At which share of Zn replaced by Mg does the density of Zn3CdTe4 (Pm) come to 5.230 g/cm³, within 0.070 g/cm³? This is determined here with PBEsol calculations carried out in the unnamed plane-wave code. The calculations are possible at the settings 0, 33.3, 66.7 and 100 % and at no others.

The first calculation, at 0 %, gives 5.784 g/cm³.

With the first run at an extreme setting and its value too high, all remaining choices lay on one side. Of these, 33.3 % was taken next. Its result was 5.250 g/cm³.

The value now agrees with the target of 5.230 g/cm³ within the tolerance, and the search is complete after two runs.